For GaAlN2 (P3m1), which pressure brings the isotopically pure lattice thermal conductivity at 300 K to 211.22 W/(m K), within 3.00 W/(m K)? We calculate it with PBEsol, using VASP 6.6.1. Only 0, 3, 6, 9 and 12 GPa are possible settings for a run here.

Starting from 0 GPa, we obtain 181.02 W/(m K). The first run used a setting at the end of the range. Its result was too low. Only settings on one side remain. The next run uses 3 GPa. It gives 198.04 W/(m K). A linear estimate through the last two runs points to about 5.3 GPa. We run the nearest setting, 6 GPa, and obtain 212.83 W/(m K). That lands within the tolerance around the target 211.22 W/(m K), and we stop.